At which pressure does the volume per atom of LiTa2AgS6 (Cmmm) come to 19.71 Å³? The tolerance is 0.06 Å³. To answer this, I ran rev-vdW-DF2 calculations in CP2K. Results can be computed for 0, 1.5, 3, 4.5 and 6 GPa, but not for any other setting.

The first calculation is at 0 GPa. The result is 20.04 Å³.

So far the result is too high. Since pressure lowers the volume per atom, the next setting should be 3 GPa. The run with 3 GPa gives 19.38 Å³.

A straight line through the last two runs reaches the target at about 1.5 GPa. The nearest available setting is 1.5 GPa. It gives 19.70 Å³.

The result matches 19.71 Å³ within the tolerance. So the search stops after three runs.

All runs are collected in the following table. They appear in the order in which they were done.

| pressure (GPa) | volume per atom (Å³) |
|---|---|
| 0 | 20.04 |
| 3 | 19.38 |
| 1.5 | 19.70 |